BN (wurtzite): mean nearest-neighbour distance against thickness of a film with (11-20) faces

Target: a mean nearest-neighbour distance of 1.500 Å for BN (wurtzite), within 0.002 Å. The thickness of a film with (11-20) faces is varied in PBE runs with VASP. The only available settings are 3.8, 5.1, 6.4 and 7.7 Å.

Starting at 6.4 Å gives 1.496 Å. This is below the target. With a single run the direction is unclear, so 7.7 Å is tried next: 1.500 Å. The result is within tolerance, which ends the search after two runs.